Goal: a formation energy of −1.18 eV/atom, within 0.10 eV/atom. Candidates: 11 crystals of space group P422. Method: PBEsol in VASP, one candidate per run.

The mean atomic mass is already known for each candidate. The table lists it.

```
candidate,mean atomic mass (u)
HfTi2NbO8,41.3
ZrHfTi2S8,51.8
ZrHfV2O8,41.6
WSnTe8,132.3
TiAl8CoCu2,37.5
Na4SrCaV8O24,26.6
TaNbI8,128.9
In8Cu2AgAu,112.5
Nb8Ni2SiSb,84.2
CoPtW8Si2,148.4
ZrHfTi2Se8,83.1
```

In crystals of space group P422, mean atomic mass and formation energy mostly rise together: a higher mean atomic mass goes with a higher formation energy. Earlier results show this, and we use it here.

The search begins with Na4SrCaV8O24, which gives −2.52 eV/atom. Below the target. Next candidate: ZrHfTi2Se8, with a higher mean atomic mass of 83.1 u. Result: −0.95 eV/atom. Above the target. Next candidate: ZrHfTi2S8, with a lower mean atomic mass of 51.8 u. Result: −1.24 eV/atom. So this is the crystal we were looking for.